## Which biaxial strain in the (100) plane gives Zn3Se2S (Cmc2_1) the minimum direct gap we want

The question here is at which biaxial strain in the (100) plane the minimum direct gap of Zn3Se2S (Cmc2_1) reaches 1.62 eV, within 0.01 eV. We answer it with PBE calculations in GPAW 26.7.0. The crystal structures had been relaxed with r2SCAN before these calculations. The available settings are -4.5, -3, -1.5 and 0 %, and no others can be run.

We start at -4.5 % and get 1.73 eV. The first run already used the setting at one end of the range, and the result came out too high. That leaves only the settings on one side, so the next run uses -3 %, which gives 1.71 eV.

The last step went the right way but not far enough, so we go further, to -1.5 %. It gives 1.67 eV. A straight line through the last two runs reaches the target at about +0.4 %. The nearest available setting is 0 %, which gives 1.62 eV. With that, the result is inside the tolerance and no further runs are needed.

The table below collects every run from this page, in the order they were made.

```
strain (%),minimum direct gap (eV)
-4.5,1.73
-3,1.71
-1.5,1.67
0,1.62
```